# Matching a target refractive index within crystals that contain hafnium

The task is to find, among 11 crystals that contain hafnium, one with a refractive index of 2.48, to within 0.06. Each candidate needs its own PBE+D3(BJ) calculation in VASP 6.6.1. We start from known values. The next table gives the band gap of each candidate from earlier work.

```
candidate  structure  band gap (eV)
ZrHfBr2N2       Pmm2            1.9
Hf3SeS5         P3m1            0.4
ZrHfCl8           P2            3.6
Zr3HfP4I4       P3m1            1.4
ZrHf3P4I4       P3m1            1.5
HfNCl           R-3m            2.2
HfSe2      CdI2 type            0.3
HfCdBr6           R3            2.8
ZrHf2S6        P-3m1            0.7
HfO2       CdI2 type            4.6
HfSn2S6        P-3m1            1.0
```

Among crystals that contain hafnium, those with a larger band gap mostly have a lower refractive index in earlier results, and this guides our choice.

First you compute ZrHf3P4I4 and get 3.40. Too high, so you choose ZrHfCl8, whose band gap is larger at 3.6 eV. The calculation gives 1.82. A straight line through the two latest results reaches the target at a band gap of about 2.7 eV. The best match left is HfCdBr6 (2.8 eV), and it yields 2.04. The value is too low. Next is ZrHfBr2N2, whose band gap of 1.9 eV is smaller, and the result is 2.37. The search ends here without a match. The results so far and the rule that guides the search place the band gap of the wanted crystal between 1.5 eV and 1.9 eV, but none of the untried candidates lies in that range. The closest result is that of ZrHfBr2N2, at 2.37.